Goal: find the share of O replaced by S at which TaNbW2O8 (Cmm2) has a volume per atom of 16.9 Å³, give or take 0.5 Å³. Method: PET-MAD-S 1.6 in UPET 0.3.1. The runs are limited to the following settings: 0, 25, 62.5, 87.5 and 100 %.

Run 1 at 87.5 % comes out at 18.3 Å³. Above target. To see which way to go, the next run is at 100 %, with 19.4 Å³. Drawing a straight line through the last two results puts the target near 72 %. I ran the nearest setting, 62.5 %, and got 16.0 Å³. Between 62.5 % and 87.5 % there is no other setting, and the target of 16.9 Å³ sits between their results. Neither is within the tolerance. The nearer one is 62.5 %, giving 16.0 Å³. Drawing a straight line between the two gives about 72 % for the target.